The task is to determine the biaxial strain in the (100) plane that brings the volume per atom of TiPdSi2 (P2_1/m) to 14.594 Å³ ± 0.020 Å³, by calculations with PBEsol in GPAW. Runs can be performed at -1.2, 0, +1.2 and +2.4 % and at no other settings.

The first run, at 0 %, gives 14.734 Å³.

So far the result is too high. It is known that stretching a crystal usually gives it more volume. The search therefore moves to -1.2 %, which gives 14.588 Å³.

The target was 14.594 Å³. This result is within the tolerance, so no further run is needed.

Interpolation between the runs gives about -1.15 % for a value of exactly 14.594 Å³.